The pressure is sought at which TaSbO5 (I4mm) has a band gap of 3.742 eV within 0.007 eV. Each run is an HSE06@PBE calculation in GPAW. The crystal structures were relaxed beforehand with PBE. The accessible settings are limited to 0, 1.5, 3 and 4.5 GPa.

At 4.5 GPa, the first result is 3.889 eV. With the first run at an extreme setting giving too high a value, the search can continue on one side only. It continues with 1.5 GPa, which gives 3.823 eV. The last step fell short in the right direction, so 0 GPa, further on, comes next: 3.744 eV. The result is within the tolerance, so the search stops here, after three runs.